Which of 13 crystals of space group Cc has a band gap of 2.5 eV, to within 0.1 eV? The band gap is obtained candidate by candidate from LDA calculations in GPAW. The calculations start from structures that had already been relaxed with PBEsol.

The following table gives the known mean atomic mass of every candidate.

```
candidate	mean atomic mass (u)
GaIn2N3	56.90
Ga2S3	47.13
GaAuS3	72.57
AlGaSbN3	43.41
RbCdH2I3O	74.57
SrGa2O4	41.58
TiSiN2O	23.99
BiSbTe3	142.71
BaGa2O4	48.68
ZnP2O6	24.81
MgAg2GeTeS3	67.06
AlGa2P3	43.23
HfSi2N4	41.53
```

Earlier calculations on crystals of space group Cc indicate that mean atomic mass and band gap mostly move in opposite directions: a higher mean atomic mass usually accompanies a smaller band gap. The candidates are chosen accordingly.

The initial calculation, for ZnP2O6, yields 4.8 eV. The value lies above the target. The search therefore moves to RbCdH2I3O, with a higher mean atomic mass of 74.57 u, and obtains 2.5 eV. After two runs, the search ends with RbCdH2I3O, whose value of 2.5 eV meets the target.